This workflow searches 9 crystals that contain calcium for one whose electronic permittivity equals 3.980 to within 0.100, calculating candidates one after another with LDA in VASP. These calculations start from structures relaxed in a preceding step with r2SCAN. As a starting point, the workflow draws on earlier calculations of the minimum direct gap, listed here for every candidate.

| candidate | minimum direct gap (eV) |
|---|---|
| CaPbO3 (R-3) | 1.84 |
| Ca2SiGeO6 (Fm-3m) | 2.12 |
| CaTiO3 (R-3) | 3.61 |
| CaGeO3 (R-3) | 4.35 |
| CaGaAsO (P6_3mc) | 1.50 |
| CaMgC4 (Cmmm) | 2.60 |
| CaAlAsO (P6_3mc) | 2.25 |
| Ca2TaAlO6 (Fm-3m) | 3.49 |
| CaSnO3 (R-3) | 3.40 |

The choice is guided by earlier results for crystals that contain calcium, where the electronic permittivity is mostly lower when the minimum direct gap is larger.

The search starts with CaSnO3, and the calculation gives 3.796. With the last result too low, CaMgC4 is chosen next for its smaller minimum direct gap of 2.60 eV. Its calculation gives 3.919. The result matches the target of 3.980 within the tolerance, so the search stops with this crystal.